## Selecting from crystals that contain germanium by longitudinal speed of sound

Which of 10 crystals that contain germanium has a longitudinal speed of sound within 0.100 km/s of 6.908 km/s? Candidates are calculated one by one with MACE-MPA-0 in MACE 0.3.16.

The table lists the mean nearest-neighbour distance of each candidate, taken from earlier calculations.

```
candidate            mean nearest-neighbour distance (Å)
Ti2Ni2SiGe (P2_1/m)                                2.425
Si5GeSn2C2 (Cm)                                    2.098
Ge3Sn3P8 (R-3m)                                    2.474
Ni6Ru2Si3Ge (P3m1)                                 2.395
YNbGe2O8 (I-4)                                     1.859
Zn2SiGeSb4 (Pc)                                    2.627
SiGe2SnO8 (Pmmn)                                   1.864
Ge2SiN4 (spinel)                                   1.863
Hf2SiGeO8 (Cmm2)                                   1.879
ZnIn2GeO6 (P-6m2)                                  1.985
```

The candidates are crystals that contain germanium. For such crystals that contain germanium, earlier results link a larger mean nearest-neighbour distance with a lower longitudinal speed of sound in most cases. The choice relies on this link. Zn2SiGeSb4 is calculated first and gives 3.766 km/s. To bring the value up, Si5GeSn2C2 is calculated next, with a smaller mean nearest-neighbour distance of 2.098 Å. It yields 5.697 km/s. The result is too low, so the next candidate has a smaller mean nearest-neighbour distance: Hf2SiGeO8, at 1.879 Å. It gives 6.915 km/s. The result matches the target of 6.908 km/s within the tolerance, so this crystal is the one sought.